## Setting the volume per atom of ZnAg6Sn (Pmm2) by adjusting the pressure

The volume per atom of ZnAg6Sn (Pmm2) should come to 17.744 Å³, within 0.080 Å³. Runs with PET-MAD-S 1.6 in UPET search for the pressure that gives it. The only available settings are 0, 2.5, 5 and 10 GPa.

The search starts at 2.5 GPa, which gives 17.181 Å³. Pressure lowers the volume per atom. With the current value too low, the next setting is 0 GPa, which yields 17.692 Å³. With this result inside the tolerance, the search is complete.